The aim is to find which of 10 crystals of four elements has an effective electron mass of 0.277 mₑ, within 0.030 mₑ. The effective electron mass is calculated for one candidate at a time with MS0 in VASP.

The band gap of each candidate, known from earlier calculations, is listed in the following table.

```
candidate           band gap (eV)
B3SbAsP (Imm2)              1.027
Ga3SbAsP (Imm2)             0.562
GaB2SbP2 (P3m1)             0.732
AlB2SbP2 (P3m1)             0.895
BaTaNO2 (P4mm)              1.865
Al2AgAsSe2 (I-4m2)          1.436
Ba2SiGeO6 (Fm-3m)           0.425
SrTaNO2 (P4mm)              1.927
Sc2AgAsSe2 (I-4m2)          1.259
K2TaNbO6 (R3m)              2.884
```

Earlier results for crystals of four elements show that a larger band gap mostly goes with a larger effective electron mass. This tendency guided the choice of candidates.

For the first candidate, Ga3SbAsP, the effective electron mass comes out as 0.051 mₑ. The result lies below the target, so Sc2AgAsSe2, whose band gap is larger at 1.259 eV, is calculated next. It yields 1.148 mₑ. A linear estimate from the last two results places the target near a band gap of 0.706 eV. The closest remaining candidate is GaB2SbP2 (0.732 eV), which gives 0.326 mₑ. The search ended without a result. On the evidence of the computed values and the rule that guided the selection, the sought crystal would have a band gap between 0.562 eV and 0.732 eV, but none of the remaining untried candidates falls within that range. The closest value obtained was that of GaB2SbP2, at 0.326 mₑ.